I want the share of P replaced by As at which the transverse speed of sound of MgSiP2 (I-42d) reaches 3.693 km/s, within 0.050 km/s. I calculate it with PBEsol in the unnamed code. I can only run the calculation at 0, 25, 50, 75 and 100 %.

First run, at 25 %: 3.387 km/s. Below the target. To find the direction, I add a run at 75 %. It gives 2.915 km/s. Further from the target than before. I switch sides and run 0 %, which gives 3.723 km/s. 0 % meets the target with 3.723 km/s. I needed three runs. An interpolation between runs puts 3.693 km/s at about 2.2 %.

Below are all runs, in the order in which I ran them.

```
share replaced (%)	transverse speed of sound (km/s)
25	3.387
75	2.915
0	3.723
```